Which biaxial strain in its plane gives the wanted film height for HfTiSe4 (single layer)

Question: at which biaxial strain in its plane does the film height of HfTiSe4 (single layer) come to 3.08 Å, within 0.01 Å? I answer it with CHGNet 0.3.0 calculations in the chgnet package. Runs are possible at 0, +0.75, +1.5 and +2.25 % only.

First run, at 0 %: 3.19 Å. Since the first run sat at an extreme setting and gave too high a value, only one direction is left to search. The next run used +1.5 %. It gave 3.12 Å. A straight line through the last two runs reaches the target at about +2.36 %. The nearest setting available is +2.25 %, which gives 3.08 Å. This is close enough to 3.08 Å. The search ends after three runs.

All runs described above are listed below in the order I made them.

```
strain (%)  height (Å)
0                 3.19
1.5               3.12
2.25              3.08
```